The task is to find, among 9 crystals that contain hafnium, one with a minimum direct gap of 1.279 eV, within 0.200 eV. Candidates are calculated one by one with r2SCAN+D3(BJ) in the unnamed code.

Each candidate has a known formation energy from earlier work. The values are these:

| candidate | structure | formation energy (eV/atom) |
|---|---|---|
| Zr3HfO8 | P-4m2 | −3.77 |
| HfTiSe2S2 | P2/m | −1.57 |
| KHf2BiO6 | C2/m | −2.72 |
| Zr3HfO8 | Pm-3m | −3.75 |
| HfTiSe6 | Pm | −1.06 |
| HfO2 | I4_1/amd | −3.78 |
| HfSiO4 | I4_1/amd | −3.49 |
| Hf3SeS5 | Cm | −1.83 |
| HfWO5 | I4mm | −2.72 |

For crystals that contain hafnium, a higher formation energy mostly goes with a smaller minimum direct gap. We use this to pick the next candidate. First candidate: HfTiSe6, giving 0.560 eV. The result is below the target. So the next pick is HfTiSe2S2, with a lower formation energy of −1.57 eV/atom. It gives 0.387 eV. For HfTiSe2S2 the value went the wrong way. The rule of thumb failed here. The formation energy is not the only factor. The search continues. Since the result is too low, the next candidate has a lower formation energy. This is Hf3SeS5, with −1.83 eV/atom. Its result: 1.330 eV. The result is within the tolerance. The search ends with this crystal.